The target is an effective hole mass of 1.9 mₑ within 0.1 mₑ. Candidates are 8 crystals that contain yttrium, calculated successively with AM05 in SIESTA 5.4.2. The underlying crystal structures were obtained by relaxation with PBEsol.

From earlier calculations, the candidates have the following minimum direct gaps:

| candidate | minimum direct gap (eV) |
|---|---|
| YSc4In2N7 (R3m) | 1.301 |
| YAl2GaN4 (Cm) | 2.720 |
| KYHf2O6 (I-42m) | 4.139 |
| Y2GaN3 (P3m1) | 1.601 |
| Y5GaN6 (P-6m2) | 1.010 |
| KYTi2O6 (I-42m) | 2.080 |
| YTaO4 (P2/c) | 4.337 |
| YAlO3 (cubic perovskite) | 3.432 |

Guided by earlier results, in which crystals that contain yttrium with a larger minimum direct gap mostly show a larger effective hole mass, the search proceeds accordingly.

The calculation begins with Y5GaN6 and yields 0.3 mₑ. This is too low, so a crystal with a larger minimum direct gap follows: YTaO4 (4.337 eV), giving 1.9 mₑ. This is the crystal sought, found after two runs.